At what biaxial strain in the (11-20) plane does Bi2TeSe2 (R-3m) reach a density of 7.38 g/cm³, within 0.03 g/cm³? I addressed this with a series of HSE06+D3 calculations in VASP. Calculations can be carried out only at the following settings: 0, +1.5, +3 and +4.5 %.

The initial calculation at 0 % resulted in 7.55 g/cm³.

It is known that stretching a crystal usually lowers its density. As my value so far was too high, I moved to +1.5 %, where the calculation gave 7.38 g/cm³.

This is close enough to 7.38 g/cm³ to fall within the tolerance, so no further runs were needed.